### Choice of biaxial strain in the (001) plane for a required minimum direct gap in BAs (zinc blende)

We need the biaxial strain in the (001) plane that brings the minimum direct gap of BAs (zinc blende) to 3.350 eV, within 0.020 eV. Runs are made with GFN1-xTB in tblite. The calculations cover 0, +0.75, +1.5 and +2.25 %. No other settings are available.

Run 1 at 0 % gives 3.498 eV. Run one was made at an extreme setting and came out too high. That leaves settings on one side only. +0.75 % is next, with a result of 3.336 eV. That meets the target of 3.350 eV within the tolerance. No further runs are needed.